The aim is to find the biaxial strain in the (111) plane at which the volume per atom of BaS (rock salt) reaches 32.15 Å³, within 0.05 Å³. This is determined by calculations with PBEsol in Quantum ESPRESSO 7.5. The runs are restricted to the settings -1.5, -0.75, 0, +0.75 and +1.5 %.

The first run, at 0 %, gave 31.87 Å³. Because stretching a crystal usually gives it more volume, a result that is too low indicates on which side the next setting lies. +1.5 % was therefore run, giving 32.36 Å³. From a straight line through the last two points, the target is expected at approximately +0.86 %, so the nearest available setting, +0.75 %, was used next, giving 32.12 Å³. The required value of 32.15 Å³ is reproduced within the tolerance. No further settings were tried.

The runs are summarised below in chronological order.

| strain (%) | volume per atom (Å³) |
|---|---|
| 0 | 31.87 |
| 1.5 | 32.36 |
| 0.75 | 32.12 |